Screening crystals with the Heusler structure that contain rhodium by lattice parameter a

We want a crystal among 12 crystals with the Heusler structure that contain rhodium whose lattice parameter a is 6.3469 Å to within 0.0200 Å. Each candidate is calculated separately with PBEsol in VASP. The mean atomic mass of each candidate is already known:

| candidate | mean atomic mass (u) |
|---|---|
| Ga2RhRu | 85.9 |
| CoNi2Rh | 69.8 |
| LuMnRh2 | 108.9 |
| AlGaRh2 | 75.6 |
| Zn2RhRu | 83.7 |
| Mg2AgRh | 64.8 |
| NiRh2Sn | 95.8 |
| CdRh2Sn | 109.2 |
| MnRh2Sn | 94.9 |
| TiInRh2 | 92.1 |
| LiTiRh2 | 65.2 |
| LiRh2Sn | 82.9 |

The choice follows a trend from earlier results for crystals with the Heusler structure that contain rhodium: where the mean atomic mass is higher, the lattice parameter a is mostly larger as well.

AlGaRh2 is calculated first and gives 5.9638 Å. To raise the value, the next choice has a higher mean atomic mass: LuMnRh2, with 108.9 u, giving 6.2966 Å. The last result is below the target, so CdRh2Sn follows, whose mean atomic mass of 109.2 u is higher. It yields 6.3658 Å. This crystal is the match, and the search concludes.